The question is which of 13 crystals of space group C2/c that contain oxygen has a mean nearest-neighbour distance of 1.846 Å, within 0.020 Å. To answer it, the mean nearest-neighbour distance is calculated with PBE in CP2K 2026.2, one candidate after the other.

Already available for all candidates is the mean atomic mass, shown in the table.

```
candidate  mean atomic mass (u)
ScTaO4                    48.32
NaGaSi2O6                 24.49
Al2Ge2O7                  28.29
NaTaGeO5                  44.57
NaVO3                     24.39
NaBiO2                    65.99
BiSbO4                    65.79
LiTaGeO5                  42.56
GeO2                      34.88
BaNaCuO2                  51.17
ScCuW2O8                  50.35
InCuSi2O6                 33.05
SiO2                      20.03
```

Among crystals of space group C2/c that contain oxygen, a higher mean atomic mass mostly goes with a larger mean nearest-neighbour distance, according to earlier results. The search uses this to choose the next candidate. The search begins with Al2Ge2O7. Its mean nearest-neighbour distance is 1.762 Å. Too low. A higher mean atomic mass should help, so GeO2 (34.88 u) comes next and yields 1.755 Å. The rule of thumb did not hold for GeO2, whose result lies further from the target. The mean atomic mass alone does not decide the outcome, and the search continues. To bring the value up, the search moves to a higher mean atomic mass. With 42.56 u, LiTaGeO5 is chosen, and it gives 1.845 Å. This is the crystal that was sought, and no further candidates need to be checked.